The exercise asked which of 11 crystals that contain phosphorus had an effective hole mass of 0.30 mₑ, within 0.04 mₑ. The effective hole mass was calculated with RPBE in SIESTA 5.4.2, one candidate at a time. Before these calculations, the crystal structures had been relaxed with PBE.

Earlier calculations had given the minimum direct gap for every candidate. These values are collected in the following table.

\begin{tabular}{lr}
\hline
candidate & minimum direct gap (eV) \\
\hline
AlGa4P5 (I-4m2) & 1.721 \\
Ga2B2PN3 (Cm) & 1.184 \\
Al2Ga4As3P3 (P3m1) & 0.984 \\
Al5As4P (Imm2) & 1.578 \\
Al2In2AsP3 (R3m) & 1.493 \\
Ga2In3As2P3 (Imm2) & 0.387 \\
BaSr2P2O8 (R-3m) & 5.644 \\
Al2AsP (Pm) & 1.492 \\
K2Zn3P2Br2 (Ima2) & 2.554 \\
Al2In4As3P3 (P3m1) & 0.622 \\
In5AsP4 (Imm2) & 0.468 \\
\hline
\end{tabular}

For crystals that contain phosphorus, earlier results indicated that a larger minimum direct gap mostly went with a larger effective hole mass. We used this to choose among the candidates.

Starting with Al2In2AsP3, we found an effective hole mass of 0.23 mₑ.

The value lay below the target, so the search moved to a larger minimum direct gap. For Al5As4P, with 1.578 eV, the calculation gave 0.26 mₑ.

This crystal met the target within the tolerance, and the search ended after two runs.